## Minimum direct gap of Cd5PbSe6 (P3m1) as a function of biaxial strain in the (0001) plane

This part of the data set records a search for the biaxial strain in the (0001) plane that brings the minimum direct gap of Cd5PbSe6 (P3m1) to 1.073 eV, to within 0.002 eV, using calculations with revPBE in SIESTA 5.4.2. The calculations start from crystal structures that had previously been relaxed with PBE. Runs can be carried out at -1.2, 0, +1.2 and +2.4 % and at no other settings.

A first calculation at 0 % returns 1.023 eV. Because the value falls short of the target and the right direction cannot be told from a single run, a second run is placed at +2.4 %, with the result 1.074 eV. With this the search was complete, since the result is within the tolerance.